For BN (P6_3/mmc), we look for the strain along [11-20] under uniaxial stress that gives a band gap of 3.360 eV (within 0.005 eV). Calculations with GFN1-xTB in tblite will tell us. Keep in mind that we cannot pick any setting we like. Runs exist for -2.4, -1.6, -0.8 and 0 % and nothing else.

Run one, at 0 %, gives 3.349 eV. The first run sat at the edge of the available settings. Its result was too low, so every remaining candidate lies on one side. We try -1.6 % and get 3.396 eV. The target lies between the results at -1.6 % and 0 %. So we try -0.8 %, which lies between them. It gives 3.372 eV. None of the settings gives a result within the tolerance. The target of 3.360 eV is bracketed by the neighbours -0.8 % and 0 %. Of these, 0 % comes closest, with 3.349 eV. If we join the two results by a straight line, the target sits at about -0.38 %.